**Selecting from crystals that contain zirconium by longitudinal speed of sound**

The question was which of 16 crystals that contain zirconium had a longitudinal speed of sound of 6.83 km/s, within 0.10 km/s. The longitudinal speed of sound was calculated for one candidate at a time with PET-OMat-S in UPET 0.3.1.

The table below gives the mean atomic mass of every candidate, which was known beforehand.

```
candidate,mean atomic mass (u)
Zr2FeNi3 (R-3m),69.06
Zr2Nb2WC5 (R-3m),61.22
ZrSi5N8 (R-3m),24.55
ZrAl2W3C2 (P3m1),90.09
Zr2TaCo2Si3 (Cmc2_1),70.69
ZrHfO4 (I-4m2),55.62
Zr2CrCN2 (P-3m1),45.74
Zr3WO8 (P1),48.79
ZrFePdSi2 (I-4m2),61.93
ScZr2N3 (Immm),44.90
Zr3HfN4 (R-3m),63.52
Cs2ZrNi3F12 (R-3m),42.28
ZrTi2N3 (C2/c),38.16
Zr3TaC4 (Pm-3m),62.83
Zr3Ta2CN4 (Amm2),70.36
ZrNbC2 (P-3m1),52.04
```

For crystals that contain zirconium, a higher mean atomic mass had mostly coincided with a lower longitudinal speed of sound in earlier results, so candidates were selected with this in mind.

1. Starting with Zr3Ta2CN4, the longitudinal speed of sound was found to be 6.59 km/s.
2. The value fell short of the target, and Zr2FeNi3, whose mean atomic mass of 69.06 u was lower, was calculated next. It gave 5.02 km/s.
3. For Zr2FeNi3 the result went the wrong way, which showed that the mean atomic mass alone did not determine the outcome. The search was nevertheless continued. Since the result was too low, the next candidate was chosen with a lower mean atomic mass. This was Zr3WO8 (48.79 u), which gave 6.83 km/s.

With this result the crystal being looked for had been found, after three runs.